At which biaxial strain in the (11-20) plane does the density of ZnCoTe2 (P3m1) reach 5.883 g/cm³, within 0.010 g/cm³? This is answered with PBE calculations in VASP 6.6.1. Runs are available only at -1.5, -0.75, 0, +0.75 and +1.5 %.

The search begins at 0 %, with a result of 5.828 g/cm³.

The value is too low. Since stretching a crystal usually lowers its density, the next setting is -0.75 %, which gives 5.877 g/cm³. The target is 5.883 g/cm³, and this result is within tolerance. The search ends after two runs.